Goal: find a crystal among 9 crystals that contain tantalum with a longitudinal speed of sound of 6.138 km/s ± 0.100 km/s. Each candidate gets its own PET-OMAD-S run in UPET 0.3.1. The table lists the volume per atom of each candidate, known from previous calculations.

```
candidate         structure  volume per atom (Å³)
HfTiTaN3              P-3m1                10.396
TaWMoP3                P3m1                14.558
LiTa2Mo             Heusler                15.703
TaNb2CN2              P-6m2                10.866
BaTaO3     cubic perovskite                13.530
Ta2AsP                   Pc                16.268
Ta5NbC3N3              Amm2                11.610
TaNb                 P2_1/m                17.618
TaNb2WO8               Cmm2                11.559
```

The choice leans on earlier results for crystals that contain tantalum, where a larger volume per atom has mostly meant a lower longitudinal speed of sound.

The first run is for LiTa2Mo: 4.443 km/s. The result is below the target, so the next candidate should have a smaller volume per atom. TaNb2WO8 has 11.559 Å³ and comes out at 6.888 km/s. A straight line through the last two results puts the target at a volume per atom of about 12.830 Å³. Among the remaining candidates, BaTaO3 comes nearest, at 13.530 Å³. It gives 5.957 km/s. Too low. Going to a smaller volume per atom, I picked Ta5NbC3N3 (11.610 Å³), which gives 6.175 km/s. That matches the target of 6.138 km/s, and the search is done after four runs.